# Determination of the biaxial strain in the (0001) plane at which LiCd5O3F5 (R3m) attains a target mean nearest-neighbour distance

The question addressed was at which biaxial strain in the (0001) plane the mean nearest-neighbour distance of LiCd5O3F5 (R3m) attains 2.148 Å, within 0.001 Å. It was answered by SevenNet-l3i5+D3(BJ) calculations performed with SevenNet 0.13.0. For this search, computations are limited to the settings -1, -0.5, 0, +0.5 and +1 %.

At 0 %, a value of 2.155 Å was obtained in the first run. A value that is too high has been obtained up to this point. Since stretching a crystal usually moves its atoms apart, the setting -0.5 % is selected next, and the result is 2.150 Å. Although the change was in the right direction, it was insufficient. A run at -1 %, further on, yielded 2.145 Å. No setting reaches the target within the tolerance. The target of 2.148 Å lies between the results for the neighbouring settings -1 % and -0.5 %, but neither result is close enough. The closest is obtained with -0.5 %, at 2.150 Å. A straight line between the two results reaches the target at about -0.70 %.